**Finding the pressure at which AgInTe2 (P-4m2) has a desired density**

Using VASP with PBE, we searched for the pressure that brought the density of AgInTe2 (P-4m2) to 5.81 g/cm³, within a tolerance of 0.01 g/cm³. Only the settings 0, 0.5, 1 and 1.5 GPa were available for the calculations.

At 0.5 GPa, the initial run resulted in 5.74 g/cm³. The next step followed from the fact that pressure raises the density. Given that the value so far was too low, 1 GPa was evaluated and produced 5.81 g/cm³. At 1 GPa, the 5.81 g/cm³ obtained met the target. The search required two runs.